The target is a mean nearest-neighbour distance of 2.219 Å, within 0.020 Å. The candidates are 14 crystals that contain oxygen. Each is calculated in turn with WC in SIESTA 5.4.2. The table below lists the known mean atomic mass of each candidate.

```json
[
  {"candidate": "LiGePO4", "structure": "I-4", "mean atomic mass (u)": 24.93},
  {"candidate": "Sn2SeO3", "structure": "R-3m", "mean atomic mass (u)": 60.73},
  {"candidate": "Ba2TiPbO6", "structure": "P4/mmm", "mean atomic mass (u)": 62.57},
  {"candidate": "NbGe3O8", "structure": "Cmmm", "mean atomic mass (u)": 36.57},
  {"candidate": "V2O5", "structure": "Cm", "mean atomic mass (u)": 25.98},
  {"candidate": "Ti3NbO8", "structure": "Cmmm", "mean atomic mass (u)": 30.37},
  {"candidate": "Au2BrO3", "structure": "R-3m", "mean atomic mass (u)": 86.97},
  {"candidate": "KLaTi2O6", "structure": "Amm2", "mean atomic mass (u)": 36.97},
  {"candidate": "Zr3HfO8", "structure": "P1", "mean atomic mass (u)": 48.35},
  {"candidate": "KCaCO3F", "structure": "P-6m2", "mean atomic mass (u)": 22.60},
  {"candidate": "ScBiO3", "structure": "R-3c", "mean atomic mass (u)": 60.39},
  {"candidate": "MgO", "structure": "R-3m", "mean atomic mass (u)": 20.15},
  {"candidate": "GaIn2Cu3O6", "structure": "C2/m", "mean atomic mass (u)": 48.83},
  {"candidate": "Hf2GeSnO8", "structure": "Cmm2", "mean atomic mass (u)": 56.36}
]
```

For crystals that contain oxygen, mean atomic masses and mean nearest-neighbour distances mostly rise together in earlier results. So a higher mean atomic mass points to a larger mean nearest-neighbour distance. The choice follows this rule.

1. The search begins with Ti3NbO8. It gives 2.089 Å.
2. Too low. The next candidate needs a higher mean atomic mass. We take Zr3HfO8, at 48.35 u. The result is 2.067 Å.
3. This result of Zr3HfO8 runs against the guide. So the mean atomic mass is not the only thing that counts. We go on with the search. Since the result was too low, we chose Ba2TiPbO6, with a higher mean atomic mass of 62.57 u. It gave 2.184 Å.
4. The value is too low. We choose Au2BrO3, whose mean atomic mass is higher, at 86.97 u. It returns 2.202 Å.

This crystal is the one we were looking for. The search ends.